# Finding the pressure at which ZrHf5N6 (P-6m2) reaches a target density

The question addressed here is which pressure brings the density of ZrHf5N6 (P-6m2) to 12.900 g/cm³, to within 0.030 g/cm³, and it is answered by a series of r2SCAN calculations with VASP. Within the present set of calculations, the setting can take only the values 0, 4, 8 and 16 GPa, and values in between are not accessible.

The search opens with a run at 0 GPa, which gives 12.736 g/cm³. As the current result is too low and pressure raises the density, the search continues on the side this indicates, with 8 GPa. That run gives 13.082 g/cm³. A linear estimate based on the two latest runs puts the target near 3.8 GPa. Running at 4 GPa, the nearest available setting, we obtain 12.912 g/cm³. Since this falls inside the tolerance, the search ends, after three runs in total.